# Matching a target density within crystals of space group R3

Which of these 10 crystals of space group R3 reaches a density of 5.72 g/cm³ (within 0.10 g/cm³)? We check one candidate after another with SevenNet-0 calculations in SevenNet. Here are the candidates with their known mean atomic mass:

| candidate | mean atomic mass (u) |
|---|---|
| NaNb2HO6 | 31 |
| ScAlIn2O6 | 40 |
| HfCd2SnO6 | 62 |
| Ti3AlO6 | 27 |
| Ba3CaMg2B3O9F3 | 35 |
| LaY2ScO6 | 46 |
| GaIn2BiS6 | 70 |
| Lu4ScAl2GaO12 | 53 |
| Mg2GeSnO6 | 34 |
| YSc3O6 | 32 |

Earlier results for crystals of space group R3 show that those with a higher mean atomic mass mostly have a higher density. We use that to pick the next candidate.

We start with Mg2GeSnO6, which gives 5.12 g/cm³. That is too low. The next candidate, ScAlIn2O6, has a higher mean atomic mass (40 u) and gives 5.68 g/cm³. This one is close enough to 5.72 g/cm³: ScAlIn2O6 gives 5.68 g/cm³. That makes two runs altogether.